We want the share of S replaced by Se at which CdZnS2 (P-4m2) has a lattice parameter c of 5.88 Å, give or take 0.01 Å. I used PET-OMat-S in UPET to find it. Any run would have to use one of 0, 25, 50, 75 and 100 %.

At 100 %, the first result is 6.03 Å. Since the first run already used a setting at the end of the range, there was nowhere to go but back. Its value had been too high. I moved to 50 %. That run gives 5.88 Å. This one is within the tolerance. The search is finished.